I ask at which thickness of a film with (001) faces the mean nearest-neighbour distance of HfO2 (rutile) reaches 2.0269 Å, within 0.0020 Å, and answer it with SevenNet-0 calculations in SevenNet 0.13.0. The available settings are limited to 4.9, 8.1, 11.3 and 14.6 Å. No other settings can be run.

I start at 8.1 Å and obtain 2.0018 Å. That is too low, and one run does not show which way to go, so I make a second run at 11.3 Å. It gives 2.0180 Å.

I keep going the same way, to 14.6 Å, since the last step did not go far enough. It yields 2.0264 Å. The result falls inside the tolerance, and I stop the search at this point.

The table below gathers every run from this entry, in the order I carried them out.

| thickness (Å) | mean nearest-neighbour distance (Å) |
|---|---|
| 8.1 | 2.0018 |
| 11.3 | 2.0180 |
| 14.6 | 2.0264 |